We want to find the shear strain between [001] and [110] at which the mean nearest-neighbour distance of BaTiO3 (cubic perovskite) reaches 2.160 Å, within 0.001 Å. To answer this, we run calculations with rigid-ion Morse in LAMMPS. For this question, the available settings are 0, +1.8, +3.6 and +5.4 %, and we cannot compute any values in between.

The first run, at 0 %, gives 2.167 Å. I start at one end of the range, and the result is too high. This leaves settings on one side only. With +3.6 %, the value becomes 2.160 Å. The result falls within the tolerance, so no further run is needed.